Among 10 crystals of space group Cm, the search is for a crystal with an effective hole mass of 0.194 mₑ, within 0.040 mₑ, and the candidates are taken one by one and calculated with PBE+D3(BJ) using Quantum ESPRESSO 7.5.

Previous calculations supply the minimum direct gap of all candidates considered here, which are listed in the following table.

```
candidate   minimum direct gap (eV)
Al2BAsN4                      1.808
In8Se5S3                      0.461
Bi4Te3S3                      0.486
Br2Cl3F3                      1.693
GaIn2Se2S                     0.619
Bi2IBr                        0.418
Cd2SbPS6                      1.484
GaIn3Se3S                     0.502
Bi2I5Br                       2.214
ZnCdBr2Cl2                    3.287
```

Earlier results for crystals of space group Cm show that those with a larger minimum direct gap mostly have a larger effective hole mass, and this trend guides the choice of candidates. The first candidate is Bi2I5Br, and its effective hole mass is calculated to be 1.223 mₑ. The result lies above the target, so the next candidate should have a smaller minimum direct gap. This is Cd2SbPS6, whose minimum direct gap is 1.484 eV, and it yields 0.774 mₑ. The last two results, joined by a straight line, point to a minimum direct gap of about 0.541 eV. The search therefore continues with GaIn3Se3S, whose minimum direct gap of 0.502 eV is the closest among those left, and obtains 0.176 mₑ. This is accordingly the crystal that the search set out to find.